## Identifying, among crystals of space group R3m that contain phosphorus, a crystal with a specified volume per atom

The search covers 10 crystals of space group R3m that contain phosphorus, of which one with a volume per atom of 28.467 Å³, to within 0.600 Å³, is required. Each candidate is calculated individually with PW91 in SIESTA. Known values of the mean atomic mass for all candidates are collected in the table below.

```
candidate    mean atomic mass (u)
In7Sb4P3                     98.8
In2B3Sb4P                    78.0
AlBP2                        24.9
Al4Ga3As2P5                  44.4
GaBP2                        35.6
BaZrPCl                      73.7
Al3In2Sb4P                   82.9
Al2PN                        24.7
In5As2P3                     81.7
InBP2                        46.9
```

Previous results for crystals of space group R3m that contain phosphorus indicate that the volume per atom is mostly larger where the mean atomic mass is higher. This relation informs the selection.

The first candidate is Al2PN, for which the volume per atom comes out as 15.502 Å³. Since the value falls short of the target, the next candidate should have a higher mean atomic mass. The choice falls on Al3In2Sb4P (82.9 u), which gives 30.873 Å³. Drawing a straight line through the two most recent results, the target corresponds to a mean atomic mass of approximately 73.8 u. The closest remaining candidate is BaZrPCl, at 73.7 u, which gives 25.761 Å³. A straight line through the last two results places the target at a mean atomic mass of about 78.6 u. Of the remaining candidates, In2B3Sb4P comes closest, with 78.0 u, and gives 22.818 Å³. Against the expected tendency, In2B3Sb4P lies further from the target than before. The mean atomic mass evidently does not determine the outcome on its own, and the search proceeds. Being too low, this value points to a crystal with a higher mean atomic mass. In5As2P3, with 81.7 u, is calculated next and gives 28.129 Å³. With this value, the crystal meets the target of 28.467 Å³ and the search is complete after five runs.